# A target maximum gap near the Fermi level among sulfur-doped crystals

Among 13 sulfur-doped crystals, we looked for one with a maximum gap near the Fermi level of 2.98 eV, allowing 0.10 eV, and evaluated the candidates one by one with r2SCAN in the unnamed plane-wave code.

The change in volume per atom of every candidate is available from earlier calculations and is collected here.

```json
[
  {"candidate": "MgCu2SiSe4", "crystal structure": "Pmn2_1", "defect": "S-doped, cell of 32 atoms", "change in volume (%)": -1.0},
  {"candidate": "BaAl2O4", "crystal structure": "P6_322", "defect": "S-doped, cell of 42 atoms", "change in volume (%)": 4.4},
  {"candidate": "ZnWO4", "crystal structure": "P2/c", "defect": "S-doped, cell of 24 atoms", "change in volume (%)": 16.1},
  {"candidate": "In2AsP", "crystal structure": "R3m", "defect": "S-doped, cell of 28 atoms", "change in volume (%)": 0.6},
  {"candidate": "ZrO2", "crystal structure": "Pca2_1", "defect": "S-doped, cell of 24 atoms", "change in volume (%)": 3.4},
  {"candidate": "Al4SbP3", "crystal structure": "Cm", "defect": "S-doped, cell of 32 atoms", "change in volume (%)": -0.6},
  {"candidate": "Mg2VO3", "crystal structure": "Immm", "defect": "S-doped, cell of 36 atoms", "change in volume (%)": 4.5},
  {"candidate": "Si5GeN8", "crystal structure": "Pm", "defect": "S-doped, cell of 28 atoms", "change in volume (%)": 5.0},
  {"candidate": "GaAgSe2", "crystal structure": "I-42d", "defect": "S-doped, cell of 40 atoms", "change in volume (%)": -0.8},
  {"candidate": "Ge3As4", "crystal structure": "P31c", "defect": "S-doped, cell of 28 atoms", "change in volume (%)": -0.4},
  {"candidate": "YCuO2", "crystal structure": "R-3m", "defect": "S-doped, cell of 52 atoms", "change in volume (%)": 1.6},
  {"candidate": "ZnSnAs2", "crystal structure": "I-42d", "defect": "S-doped, cell of 32 atoms", "change in volume (%)": 0.3},
  {"candidate": "NbGaO4", "crystal structure": "C2/m", "defect": "S-doped, cell of 36 atoms", "change in volume (%)": 3.3}
]
```

Earlier results for sulfur-doped crystals show that those with a larger change in volume per atom mostly have a larger maximum gap near the Fermi level, which guides the choice among these candidates.

The first candidate is S-doped ZrO2, whose maximum gap near the Fermi level comes out as 3.39 eV. The result exceeds the target, so the next choice was S-doped YCuO2, with its smaller change in volume per atom of 1.6 %. It gives 2.90 eV. That is close enough to the target, 2.98 eV, and the search ends with this crystal after two runs.